For GaAlN2 (R-3m), the share of Ga replaced by Ge required to bring the maximum gap near the Fermi level to 2.4 eV, within 0.1 eV, was established by a series of PBEsol calculations with GPAW 26.7.0. The structures used here were obtained from a preceding relaxation with r2SCAN. Only the settings 0, 6.25, 12.5 and 25 % could be sampled in the calculations.

A value of 1.7 eV resulted from the initial run at 6.25 %. The first result is below the target, so a second point at 25 % was calculated to find the direction of change. A value of 0.5 eV was obtained.

The result moved away from the target. A run at 0 %, on the other side, gave 2.4 eV. The target of 2.4 eV is thus met within the tolerance, and the search was concluded after three runs.